**Finding the share of Zn replaced by Mg at which ZnCN2 (I-42d) reaches a target formation energy**

We determine at what share of Zn replaced by Mg the formation energy of ZnCN2 (I-42d) comes to −0.5291 eV/atom within a tolerance of 0.0200 eV/atom. The calculations are carried out with PBEsol in VASP. Within the present set of calculations, the setting can take only the values 0, 25, 50, 75 and 100 %, and values in between are not accessible.

A first calculation at 0 % gives a value of −0.1180 eV/atom.

With the first run placed at the outermost setting and its result above the target, every remaining candidate lies on one side. The next step is 25 %, and it gives −0.2384 eV/atom.

A straight line through the last two runs reaches the target at about 85 %. The nearest available setting is 75 %, and there the calculation gives −0.4816 eV/atom.

The last step went in the right direction but not far enough, so we continue further to 100 %, which gives −0.6043 eV/atom.

Since 75 % and 100 % are adjacent settings whose results bracket the target of −0.5291 eV/atom, and neither result falls within the tolerance, the search closes without success. The best available choice is 75 %, at −0.4816 eV/atom, and the straight line joining the two results meets the target at about 85 %.